Searching crystals that contain gallium for a target mean nearest-neighbour distance

The search asks which of 9 crystals that contain gallium has a mean nearest-neighbour distance of 2.472 Å, within 0.030 Å. The mean nearest-neighbour distance is calculated with PBEsol in VASP, one candidate at a time. Each candidate's mean atomic mass was already known, and these values are collected below.

```
candidate    structure  mean atomic mass (u)
Al3Ga3InN7          Cm                  35.9
AlGaAuP3          P3m1                  64.4
Ga3InAs4            Cc                  78.0
AlGaSbN3            Cc                  43.4
Al3GaCu4O8        C2/m                  33.3
AlGa2InAsP3       Ima2                  56.1
GaInBiAs            Cm                 117.1
Al3GaIn4Sb8      I-4m2                  99.0
SrHfGa2O6          R32                  50.2
```

For crystals that contain gallium, earlier results show that the mean atomic mass and the mean nearest-neighbour distance mostly rise together, with a higher mean atomic mass usually meaning a larger mean nearest-neighbour distance. This pattern guided which candidates were tried.

1. Calculating AlGaAuP3 first yields a mean nearest-neighbour distance of 2.350 Å.
2. The value falls short, so Ga3InAs4 is calculated next, as its mean atomic mass of 78.0 u is higher. This gives 2.468 Å.

That result matches the target of 2.472 Å, so this crystal is the one that was sought.